## Adjustment of biaxial strain in the (0001) plane to reach a chosen volume per atom for W6Mo (R-3)

Calculations with PBE in VASP 6.6.1 serve to establish the biaxial strain in the (0001) plane at which W6Mo (R-3) attains a volume per atom of 16.44 Å³, within 0.05 Å³. The available runs are restricted to the settings 0, +1.5, +3 and +4.5 %.

The first run, at 0 %, gives 16.11 Å³.

As the current value is too low and stretching a crystal usually gives it more volume, the search moves to +1.5 %. The result there is 16.42 Å³. The result agrees with the target of 16.44 Å³ within the tolerance, so no further run is needed.